Suppose we want the minimum direct gap of MgO (rock salt) to be 6.326 eV, within 0.010 eV. At which shear strain between [110] and [001] does this happen? We find out through calculations with HSE06, run in the unnamed code. Only 0, +1.8, +3.6 and +5.4 % are available as settings for the runs, and any answer must be chosen from among them.

We begin with a first run at +3.6 %, which gives 6.416 eV.

The value is above the target. Since one run does not show the direction, we try +1.8 % next and get 6.493 eV.

The last two runs define a straight line that crosses the target at around +5.7 %. At +5.4 %, the closest setting to that, the result is 6.332 eV.

The result lies within the tolerance, which means the search is finished. Reaching 6.326 eV took three runs.